Screening crystals that contain nitrogen for a target band gap

Which of 9 crystals that contain nitrogen has a band gap of 0.80 eV, within 0.10 eV? We calculate the band gap one candidate at a time with TPSS in VASP 6.6.1. The crystal structures were relaxed beforehand with rev-vdW-DF2.

The following table gives the known mean atomic mass of every candidate.

```
candidate        mean atomic mass (u)
B6SbN5 (R32)                       21
B6AsN5 (Cm)                        17
B2SbN3 (Cmcm)                      31
CaInH2N (P-6m2)                    34
InB2N3 (Cmcm)                      30
B6AsN5 (R32)                       17
AlB5N6 (Amm2)                      14
AlB2N3 (Cmcm)                      15
B6PN5 (R32)                        14
```

Earlier results for crystals that contain nitrogen show that a higher mean atomic mass mostly goes with a smaller band gap, which guides the choice of candidates.

For InB2N3, the first candidate, the band gap comes out as 0.46 eV.

The value is too low. Next comes B6SbN5, with a lower mean atomic mass of 21 u, giving 0.83 eV.

No further candidates need to be examined, since this crystal meets the tolerance.